Among 8 crystals that contain lithium, a crystal with a band gap of 0.57 eV, within 0.04 eV, was sought. Candidates were calculated one after another with PBEsol+D3(BJ) in PySCF 2.15.1. The crystal structures had been relaxed with r2SCAN before these calculations were made.

For all candidates, the mean atomic mass had already been established. It is listed below.

| candidate | mean atomic mass (u) |
|---|---|
| LiAlC | 15.3 |
| LiGaC | 29.6 |
| LiInC | 44.6 |
| LiZnAs | 49.1 |
| LiTlC | 74.4 |
| LiZnN | 28.8 |
| LiZnP | 34.4 |
| LiZnSb | 64.7 |

For crystals that contain lithium, a higher mean atomic mass had mostly coincided with a smaller band gap in earlier results, so candidates were selected with this in mind.

1. Starting with LiTlC, the band gap was found to be 0.00 eV.
2. This was too low, so a crystal with a lower mean atomic mass was tried next: LiZnAs, with a mean atomic mass of 49.1 u. It gave 0.58 eV.

It was thus the crystal the search had aimed at, and no further candidates were examined.